Target: an in-plane stress of −2.2 GPa for GaAs (wurtzite), within 0.4 GPa. To get there, the biaxial strain in the (0001) plane is changed and each run is calculated in MACE with MACE-MPA-0. Runs can be done only at -3, -1.5, +1.5 and +3 %.

Starting at −3 %, the calculation gives −4.9 GPa.
Current value too low. As more stretching needs more tensile stress, −1.5 % is the setting to try now. It gives −2.3 GPa.
This meets the target of −2.2 GPa. Search ends.